# Screening crystals that contain palladium by longitudinal speed of sound

This part looks for a crystal among 9 crystals that contain palladium whose longitudinal speed of sound is 4.70 km/s, with a tolerance of 0.05 km/s. Candidates are calculated one after the other with PBE, using the unnamed plane-wave code.

For every candidate, the mean atomic mass is already available, as shown below.

```
candidate	structure	mean atomic mass (u)
Au3Pd	Cu3Au type	174.33
MnFePd6	Fm-3m	93.66
PdPtSn2	P-3m1	134.73
NiPd2IrGe2	P2_1/m	101.50
Zn2NiPd	Pmmm	73.97
MgPd3	Cu3Au type	85.89
PdSe2	Pa-3	88.12
CuAgPd2	C2/m	96.06
AgHgPd2	C2/m	130.32
```

Among crystals that contain palladium, the longitudinal speed of sound has mostly been found to decrease as the mean atomic mass becomes higher in earlier results, so this helped decide which candidate to try next.

1. The first candidate is NiPd2IrGe2, and its longitudinal speed of sound comes out as 4.41 km/s.
2. Since the result is below the target, a crystal with a lower mean atomic mass is chosen next. This is MgPd3, whose mean atomic mass is 85.89 u, and it gives 4.47 km/s.
3. The result lies below the target, so Zn2NiPd is tried next, as its mean atomic mass is lower (73.97 u). It gives 4.89 km/s.

Since no untried candidate has a mean atomic mass between 73.97 u and 85.89 u, which is where the results and the search rule place the wanted crystal, the search ends without a result. Zn2NiPd came closest, with 4.89 km/s.